# Screening crystals of four elements for a set value of maximum zone-centre phonon frequency without LO shift

Goal: find which of 14 crystals of four elements has a maximum zone-centre phonon frequency without LO shift of 682.3 cm⁻¹, within 20.0 cm⁻¹. Candidates are calculated one at a time with SevenNet-l3i5 in SevenNet. Earlier calculations have already provided the mean nearest-neighbour distance of every candidate:

| candidate | mean nearest-neighbour distance (Å) |
|---|---|
| PtIr2RuSi4 (Pm) | 2.4376 |
| YSc2InN4 (I-4m2) | 2.2688 |
| HfSiGe2O8 (P2/m) | 1.8841 |
| SrTi2PbO6 (P-6m2) | 2.1429 |
| CoNi2IrSi4 (Pm) | 2.3092 |
| HfTi2WSi4 (Pmm2) | 2.5983 |
| Sr2NbAsO6 (P4/mmm) | 2.1692 |
| HfTi2PbO6 (R32) | 2.0302 |
| LaIn3B4O12 (R32) | 1.5533 |
| SrHf2PbO6 (Amm2) | 2.1550 |
| TaPb2BiO6 (Pmm2) | 2.0970 |
| InCoAu2Sn (P3m1) | 2.7460 |
| Ba2TaSnO6 (P4/mmm) | 2.2406 |
| Ca2TiRuO6 (I4/m) | 2.0567 |

The choice is guided by earlier results for crystals of four elements: there, a larger mean nearest-neighbour distance mostly means a lower maximum zone-centre phonon frequency without LO shift. The first candidate is Ba2TaSnO6, with a maximum zone-centre phonon frequency without LO shift of 519.4 cm⁻¹. Since the value is too low, we pick Ca2TiRuO6, whose mean nearest-neighbour distance is smaller at 2.0567 Å. The result is 770.3 cm⁻¹. The last two results, joined by a straight line, point to a mean nearest-neighbour distance near 2.1212 Å. Among those left, SrTi2PbO6 at 2.1429 Å is closest, and it gives 679.8 cm⁻¹. The target of 682.3 cm⁻¹ is met, and the search ends with this crystal.